## The thickness of a film with (11-20) faces at which AlBN2 (P3m1) reaches a chosen minimum direct gap

Using LDA as run in CP2K, calculations are performed for AlBN2 (P3m1) at several values of the thickness of a film with (11-20) faces until its minimum direct gap lies within 0.1 eV of 2.0 eV. All structures entering these calculations had previously been relaxed with r2SCAN. For this question, the available settings are 4.3, 5.7, 7.1 and 8.6 Å. Runs at any setting in between cannot be made.

The first calculation, at 5.7 Å, gives 2.4 eV. With the value above the target and only one run available, it is not clear in which direction to proceed, so the setting is tried at 8.6 Å as well. This gives 2.9 eV. The direction of the last step was wrong, and so the next setting is taken on the other side. At 4.3 Å, the calculation gives 1.9 eV. With this result the target of 2.0 eV is met within the tolerance, and the search ends.